Calculations with the unnamed code, using DD-PBE0, are employed to determine the shear strain between [11-20] and [0001] at which the minimum direct gap of InP (wurtzite) equals 1.146 eV to within 0.005 eV. The calculations start from structures that had been relaxed with HSE06. Calculations are, however, available only at 0, +1.5, +3 and +4.5 %, so the answer must be drawn from these settings alone.

We begin at 0 %, which gives 1.244 eV. At the extreme setting tried first, the value came out too high. This leaves only the settings on one side of it, and of these +3 % is the next to be tried, yielding 1.192 eV.

On a linear estimate, the target should be met at approximately +5.7 %. The closest setting on offer is +4.5 %, and there the result is 1.143 eV. This falls within the tolerance, and the search concludes after three runs.